**Which of the crystals that contain phosphorus meets a set band gap**

This search looked for a band gap of 1.73 eV, within 0.07 eV, among 9 crystals that contain phosphorus. The band gap was computed candidate by candidate with r2SCAN in VASP. Before these calculations, the structures were relaxed with PBEsol. The candidates and their known mean atomic masses are listed below.

| candidate | structure | mean atomic mass (u) |
|---|---|---|
| GaAlP2 | Pm | 39.66 |
| Al5GaP3N3 | Cm | 28.30 |
| Ni4SbAs2P | Pmm2 | 67.17 |
| NaSrP | P-62m | 47.19 |
| Al2BP3 | I-4m2 | 26.28 |
| K3Cu3P2 | R-3m | 46.23 |
| AlGa4P5 | I-4m2 | 46.07 |
| EuZnCdP2 | P3m1 | 78.34 |
| Sn2P | I4_1/amd | 89.46 |

Earlier results for crystals that contain phosphorus showed that those with a higher mean atomic mass mostly had a smaller band gap. This trend guided the choice of candidates.

For GaAlP2, the first candidate, the result was 1.88 eV.

Too high. A higher mean atomic mass was sought, and AlGa4P5, at 46.07 u, gave 1.85 eV.

A linear estimate from the last two results placed the target near a mean atomic mass of 71.71 u. The closest candidate left was Ni4SbAs2P, at 67.17 u, which gave 0.00 eV.

Linear estimate of the mean atomic mass at the target: about 47.44 u. Nearest remaining candidate: NaSrP (47.19 u). Result: 1.77 eV.

This crystal met the target, so the search stopped here.